Search over biaxial strain in the (0001) plane for a chosen minimum direct gap of ZnGeO3 (R3c)

Calculations with PBEsol in GPAW 26.7.0 are used to find the biaxial strain in the (0001) plane at which ZnGeO3 (R3c) has a minimum direct gap of 1.547 eV, within 0.020 eV. Calculations can be performed at -2, -1, 0, +1 and +2 % only.

A first calculation at 0 % gives 1.631 eV. This is too high, and one run does not show which way to go. A second run at +2 % gives 1.429 eV. The linear estimate from the last two runs is about +0.8 %. The run at +1 %, the closest available setting, gives 1.536 eV. This value is close enough to the target, and the search stops here.